The aim is to find the biaxial strain in the (0001) plane at which Al2SeS (P-6m2) has a band gap of 1.89 eV, to within 0.01 eV. Calculations were carried out with HSE06@PBE in GPAW 26.7.0. Before these calculations, all structures were relaxed with PBE+D3(BJ). The setting may take the values 0, +0.8, +1.6 and +2.4 % and no others.

At 0 %, the initial calculation yields 1.94 eV. The value from the first run, taken at an end of the range, was too high. Since the search cannot go further in that direction, it proceeds to +0.8 %, where the value is 1.89 eV. This agrees with the target of 1.89 eV within the tolerance, and the search ends after two runs.